At which biaxial strain in its plane does the band gap of Ge4Te2SeS (single layer) come to 0.63 eV, to within 0.01 eV? Calculations with PBE in CP2K are used to find out. The calculations were performed on structures previously relaxed with rev-vdW-DF2. Permitted settings for the runs: 0, +1, +2 and +3 %.

A first calculation at 0 % yields 0.57 eV. Starting from an end setting gave a result that is too low. The search therefore proceeds in the one direction left open, to +2 %, where the result is 0.71 eV. A straight line through the last two runs reaches the target at about +0.9 %. The nearest available setting is +1 %, which gives 0.64 eV. This is within the tolerance, and the search ends.